Here we have 8 crystals that contain carbon, and we look for one with a minimum direct gap of 2.670 eV, within 0.200 eV. The minimum direct gap is calculated for one candidate at a time with SOGGA in VASP 6.6.1. Keep in mind that the structures were first relaxed with HSE06+D3, and only then were the values calculated with another method.

Before we start, the table shows the known mean atomic mass of every candidate.

```
candidate      mean atomic mass (u)
H12C11S (P-1)                   7.3
CO2 (Pnma)                     14.7
CF4 (C2/c)                     17.6
Se2C (Pnma)                    56.7
CS2 (Pnma)                     25.4
Te2C (Pnma)                    89.1
CS2 (Cmce)                     25.4
Se2C (rutile)                  56.7
```

To choose well, we use what earlier results show for crystals that contain carbon, namely that a higher mean atomic mass mostly comes with a smaller minimum direct gap.

1. We start with CS2 (Pnma). Its minimum direct gap comes out as 3.309 eV.
2. We are above the target, which points to a higher mean atomic mass. The next candidate is Se2C (Pnma), with a mean atomic mass of 56.7 u, and it gives 2.547 eV.

This is the one we were after, with the target of 2.670 eV met, and the search ends after two runs.